The goal is to find the biaxial strain in the (0001) plane at which the density for InAgAu3 (P3m1) comes to 13.919 g/cm³, within 0.030 g/cm³. I ran LDA calculations in SIESTA at several settings. The calculations can only be done at -2, -1, 0, +1 and +2 %. Any answer has to come from that set.

The first run, at +2 %, gives 13.569 g/cm³. The value so far is too low. Since stretching a crystal usually lowers its density, the next setting to try is +1 %, which gave 13.745 g/cm³. A straight-line fit to the last two runs points to about 0.0 %. The nearest setting is 0 %, with a result of 13.916 g/cm³. That's within the tolerance, so the search is done.